## Search over biaxial strain in the (001) plane for a given band gap in K2SiF6 (Fm-3m)

The aim is to find the biaxial strain in the (001) plane at which the band gap of K2SiF6 (Fm-3m) comes to 9.852 eV, within 0.008 eV, using HSE06@PBE calculations in GPAW. Relaxation of the structures had been done with r2SCAN in advance. Calculations can be carried out only at the following settings: 0, +0.75, +1.5 and +2.25 %.

At 0 %, the first run gives 9.901 eV.

With the first run at the end of the available range and its result too high, all remaining candidates lie on one side. +1.5 % is tried next and gives 9.798 eV.

From a linear estimate through the last two runs, the target lies near +0.71 %. The run at +0.75 %, the closest available, gives 9.850 eV.

That result lies within the tolerance, so the search stops here after three runs.

For reference, the complete set of runs is collected here in the order they were made.

| strain (%) | band gap (eV) |
|---|---|
| 0 | 9.901 |
| 1.5 | 9.798 |
| 0.75 | 9.850 |